This section describes a search among 10 crystals of the CsCl type that contain manganese for one whose elastic constant C44 equals 90.26 GPa, within 2.00 GPa. Each candidate is calculated individually with PET-OMat-S in UPET.

Values of the mean nearest-neighbour distance from earlier calculations are available for each candidate and are shown in the table below.

```
candidate  mean nearest-neighbour distance (Å)
MnRu                                      2.59
MnNi                                      2.52
MnFe                                      2.43
MnMo                                      2.59
VMn                                       2.49
MnCo                                      2.47
MnRh                                      2.62
MnZn                                      2.61
MnPd                                      2.70
MnAu                                      2.78
```

The selection of candidates is guided by earlier results for crystals of the CsCl type that contain manganese, in which a larger mean nearest-neighbour distance mostly goes with a lower elastic constant C44. For MnAu, the first crystal considered, the calculation gives 64.77 GPa. Being below the target, this result points to a crystal with a smaller mean nearest-neighbour distance. MnPd, whose mean nearest-neighbour distance is 2.70 Å, gives 76.09 GPa. A linear estimate from the two most recent results puts the target near a mean nearest-neighbour distance of 2.60 Å. The nearest remaining candidate is MnZn (2.61 Å), which yields 96.24 GPa. The straight line through the two latest results reaches the target at a mean nearest-neighbour distance near 2.64 Å. MnRh, whose mean nearest-neighbour distance of 2.62 Å is the closest among those left, gives 91.26 GPa. With this result the search is complete after four runs. The crystal matches 90.26 GPa within the tolerance.